Finding the pressure that gives TaN (P-62m) a target c-axis phonon-limited resistivity at 300 K

Here the goal is a c-axis phonon-limited resistivity at 300 K of 10.84 μΩ cm for TaN (P-62m), to within 0.04 μΩ cm, by adjusting the pressure. I did the calculations with r2SCAN in the unnamed code. For this I'm restricted to runs at 0, 3, 6 and 9 GPa.

My first run was at 0 GPa, which gives 11.44 μΩ cm.

With the first run placed at one end of the range of settings and its result too high, all remaining candidates lie on a single side. Among them, 6 GPa comes next, and it gives 10.84 μΩ cm. This is close enough to 10.84 μΩ cm, so no further runs were needed.